Among 12 crystals that contain palladium, which one reaches a transverse speed of sound of 2.132 km/s, within 0.030 km/s? Calculations with EAM in LAMMPS go through them one at a time. For every candidate, earlier calculations provide the mean nearest-neighbour distance, listed below.

| candidate | structure | mean nearest-neighbour distance (Å) |
|---|---|---|
| PdPt3 | R-3m | 2.7545 |
| FePd | NiAs type | 2.6577 |
| AgAu3Pd2 | C2/m | 2.8211 |
| FeCoPd2 | P2/m | 2.6433 |
| Pd3Pt2 | C2/m | 2.7240 |
| Ni3Pd | R-3m | 2.5105 |
| Co2Ni3Pd | P3m1 | 2.5026 |
| FeCoPd | P3m1 | 2.5479 |
| FeNiCuPd | Pmm2 | 2.5540 |
| Ni3Pd | I4/mmm | 2.5707 |
| Fe2CoPd | Cmmm | 2.6029 |
| Fe2Ni5Pd | I4/mmm | 2.5479 |

In earlier results for crystals that contain palladium, a lower transverse speed of sound mostly came with a larger mean nearest-neighbour distance, so the mean nearest-neighbour distance serves as a guide.

The first candidate is FeCoPd2, with a transverse speed of sound of 2.377 km/s. Too high, so the next pick has a larger mean nearest-neighbour distance. That is Pd3Pt2, at 2.7240 Å, and it comes out at 1.999 km/s. Joining the last two results with a straight line suggests a mean nearest-neighbour distance near 2.6956 Å. Among those left, FePd is nearest with 2.6577 Å. It comes out at 2.145 km/s. This crystal fits the target, and the search ends here.